Which of the crystals that contain phosphorus has the band gap we are after?

Out of 15 crystals that contain phosphorus, which one comes to a band gap of 1.271 eV, within 0.070 eV? We check the candidates one after another with PBE+D3(BJ) in GPAW. These calculations start from structures that had already been relaxed with another method, PBE. To guide the search, the mean atomic mass of each candidate is listed below:

```
candidate  structure  mean atomic mass (u)
CuP2          P2_1/c                 41.83
GaP         wurtzite                 50.35
AlInP2           R3m                 50.94
Ga8SbP7           Cm                 56.02
LiCdPO4          I-4                 30.62
Ga6As5P           Cm                 68.66
Al2GaAsP2       P3m1                 43.43
GaInSbP         Pmm2                 84.32
Al3GaAs3P         Cm                 50.80
GaAlP2         P-4m2                 39.66
In3SbP2       C222_1                 88.03
Al2PN           P3m1                 24.74
Al2PN         Pmc2_1                 24.74
GaIn2AsP2       P3m1                 72.71
GaInAsP          R3m                 72.61
```

For crystals that contain phosphorus, earlier results show that mean atomic mass and band gap tend to move in opposite directions: a higher mean atomic mass mostly means a smaller band gap. We use this to pick the next candidate. GaInSbP goes first, and its band gap comes out at 0.000 eV. The value lies below the target. A crystal with a lower mean atomic mass should help, so Ga8SbP7 (56.02 u) is next, giving 0.464 eV. That falls short of the target, which points to a lower mean atomic mass. The choice is GaAlP2, with a mean atomic mass of 39.66 u, and it comes out at 1.687 eV. Drawing a straight line through the last two points suggests a mean atomic mass of roughly 45.22 u. The nearest remaining candidate is Al2GaAsP2 (43.43 u), which gives 1.243 eV. That matches the target of 1.271 eV, so this crystal is the one the search was after.